### Candidates among crystals of space group P2/m with a prescribed volume per atom

Which of 13 crystals of space group P2/m has a volume per atom of 13.280 Å³, within 0.800 Å³? The volume per atom is calculated for one candidate at a time, with SevenNet-l3i5 in SevenNet 0.13.0. The mean atomic mass of each candidate is already known and is listed below.

| candidate | mean atomic mass (u) |
|---|---|
| Co3Cu5 | 61.8 |
| ScAl2InN4 | 33.7 |
| LuScF6 | 41.7 |
| NbVAs2Cl2 | 60.8 |
| ZnHgPb6S8 | 110.4 |
| GaInTeSe | 97.8 |
| Al7Co3Ni2Pt2 | 62.4 |
| AlGaSnO5 | 36.9 |
| HfTi2SiO8 | 35.9 |
| Ni3AuSn4 | 106.0 |
| ZnHgPb6Se8 | 133.8 |
| Rb2Cd8AsP5 | 81.3 |
| ZnHgPb6Te8 | 158.1 |

For crystals of space group P2/m, earlier results indicate that the mean atomic mass and the volume per atom mostly rise together. Candidates were therefore chosen on this basis. The calculation for the first candidate, ZnHgPb6Te8, yields 34.533 Å³. A crystal with a lower mean atomic mass is required, as the last value is too high. NbVAs2Cl2, whose mean atomic mass is 60.8 u, yields 19.808 Å³. With the result too high, ScAl2InN4 is taken next, as its mean atomic mass of 33.7 u is lower. It gives 10.309 Å³. A straight line through the last two results puts the target at a mean atomic mass of about 42.2 u. Of the remaining candidates, LuScF6 comes closest with 41.7 u, and it gives 13.162 Å³. The target 13.280 Å³ is thereby met, so this crystal was taken as the one looked for.